A search of films with (11-20) faces for a specified ionisation energy

Which of 9 films with (11-20) faces has an ionisation energy of 5.844 eV, within 0.040 eV? We calculated the ionisation energy with LDA in GPAW, one candidate at a time. Prior to these calculations, the geometries were relaxed with PBEsol.

The band gap of each candidate, known from earlier calculations, is listed in the following table.

```
candidate         crystal structure                    film  band gap (eV)
Ge3Sn(11-20)                   P3m1        10.4 Å, H-capped          0.747
GaIn2P3(11-20)                 P3m1                   8.1 Å          1.219
Ga4SbAsN2(11-20)                  –  7 Å, Sb at the surface          0.526
Zn2TeSe(11-20)                 P3m1                   4.1 Å          2.881
B4PN3(11-20)                   P3m1                   5.4 Å          1.015
ZnS(11-20)                 wurtzite                   7.6 Å          2.603
AlP(11-20)                 wurtzite                  17.4 Å          1.721
Ga4Sb2AsP(11-20)                  –   8 Å, P at the surface          0.779
AlAuTe2(11-20)                 P3m1                   8.8 Å          1.131
```

Earlier results for films with (11-20) faces show that those with a larger band gap mostly have a higher ionisation energy. This trend was used to guide the choice among the candidates.

1. For AlAuTe2(11-20), the first candidate, the calculation yields 5.219 eV.
2. The value lies below the target. The next candidate, AlP(11-20), has a larger band gap of 1.721 eV and gives 5.834 eV.

The result lies within the tolerance, and this crystal is therefore the one sought.